Among 13 crystals that contain zinc, we want the one whose formation energy lies within 0.060 eV/atom of -0.645 eV/atom. We calculate the formation energy for one candidate at a time with r2SCAN, using the unnamed code. The table below lists the mean nearest-neighbour distance of each candidate, taken from earlier calculations.

```
candidate           mean nearest-neighbour distance (Å)
BaCaZnN2 (Cmcm)                                   2.096
Zn6As3BrCl2 (P31m)                                2.417
Zn2CdO3 (P3m1)                                    1.993
Zn3SiGe2P6 (C2)                                   2.311
Zn3HgSe4 (Cm)                                     2.480
MgZnH3F (Amm2)                                    1.834
CaZn5CdNi5 (P3m1)                                 2.522
ZnAu2GeTe4 (I-4)                                  2.670
ZnCd3S4 (I-42m)                                   2.420
MgZn3Cd2O6 (P31m)                                 1.992
ZnGeSb2 (I-42d)                                   2.637
Mg2ZnCdO4 (Pm)                                    1.988
ScZn2Te3F (P-6m2)                                 2.673
```

In earlier results for crystals that contain zinc, candidates with a larger mean nearest-neighbour distance mostly showed a higher formation energy. That trend guides the selection here.

1. First up is MgZnH3F, with a calculated formation energy of -0.834 eV/atom.
2. Since the value is too low, the next choice is Mg2ZnCdO4, whose mean nearest-neighbour distance of 1.988 Å is larger. It yields -2.111 eV/atom.
3. Mg2ZnCdO4 did not follow the rule of thumb and moved the result away from the target. We continue, keeping in mind that mean nearest-neighbour distance is not the whole story. Since the value is too low, the next choice is ZnAu2GeTe4, whose mean nearest-neighbour distance of 2.670 Å is larger. It yields -0.156 eV/atom.
4. According to a straight line through the two most recent results, the target corresponds to a mean nearest-neighbour distance of about 2.499 Å. The candidate closest to this value is Zn3HgSe4, with 2.480 Å, and it produces -0.675 eV/atom.

That meets the requirement, and this crystal is the one the search was after. The search took four runs.